# Sc2AlInN4 (R3m): adjusting biaxial strain in the (0001) plane to reach a set volume per atom

Task: find the biaxial strain in the (0001) plane at which the volume per atom of Sc2AlInN4 (R3m) reaches 11.01 Å³, within 0.01 Å³. Calculations with PET-MAD-S 1.6 in UPET answer this. At 0, +0.5, +1 and +1.5 % a run is possible, and at no other setting.

The first run, at +1.5 %, gives 11.09 Å³.

So far the result is too high, and stretching a crystal usually gives it more volume. That points to +1 %, which gives 11.01 Å³. Close enough to 11.01 Å³. The search stops after two runs.